Among 10 crystals of space group R-3m, we calculate the density of one candidate at a time with PET-OMat-S in UPET 0.3.1, looking for one within 0.2 g/cm³ of 5.2 g/cm³. What we already know is the mean atomic mass of each crystal:

| candidate | mean atomic mass (u) |
|---|---|
| ZnFe6Si | 53.6 |
| GaCuO2 | 41.3 |
| ScTlS2 | 78.4 |
| Sc7InN8 | 33.8 |
| CuBiS2 | 84.2 |
| Al2Cu5Rh | 59.3 |
| Cu3Ag3Sn2 | 94.0 |
| Ag3Au | 130.1 |
| Al2Cu2Ag | 57.8 |
| CuAuTe2 | 128.9 |

Among crystals of space group R-3m, a higher mean atomic mass has mostly gone together with a higher density in earlier results. That helps decide which candidate to try. The search begins with CuAuTe2, giving 9.5 g/cm³. The value lies above the target. A crystal with a lower mean atomic mass should help, so Al2Cu5Rh (59.3 u) is next, giving 7.7 g/cm³. The result is above the target, so we turn to a crystal with a lower mean atomic mass, namely Sc7InN8 (33.8 u), which gives 4.8 g/cm³. A straight line through the last two results puts the target at a mean atomic mass of about 37.3 u. Of the crystals left, GaCuO2 comes closest, at 41.3 u, and it gives 6.0 g/cm³. After four runs, the search comes up empty. Going by the results so far and the rule that guided the search, the crystal we want should have a mean atomic mass between 33.8 u and 41.3 u, yet none of the remaining candidates falls in that window. The closest result was that of Sc7InN8, at 4.8 g/cm³.